Among 13 crystals that contain silicon, the aim was a mean nearest-neighbour distance of 2.19 Å to within 0.02 Å. Each candidate was calculated in turn with PET-MAD-S 1.6 in UPET. The mean atomic mass was already known for each candidate and is listed below.

```
candidate          mean atomic mass (u)
Si3Ge2Sn3 (Cm)                    73.21
LaCu2Si2 (I4/mmm)                 64.43
PdPtSiGe (P2_1/m)                100.55
ZrPd3Si3Ge (Pm)                   70.92
CaIrSi3 (I4mm)                    63.31
Ti2WMoSi4 (Pmm2)                  60.98
TiSi4C5 (R3m)                     22.03
Li2La2Si3 (Cmcm)                  53.71
La3Si2F (P-4m2)                   81.98
TaWSi4 (P4/mmm)                   79.52
Si7Ge4Sn3 (Cm)                    60.23
Zr2Si3Ge3C2 (R3m)                 50.86
Si5Ge2C (Pm)                      37.21
```

Earlier results for crystals that contain silicon showed that those with a higher mean atomic mass mostly had a larger mean nearest-neighbour distance, and this guided the choice. The search began with TaWSi4, at 2.63 Å. This was too high, so the next candidate had a lower mean atomic mass: Si5Ge2C, at 37.21 u. It gave 2.18 Å. This was the crystal being looked for, and the search ended there.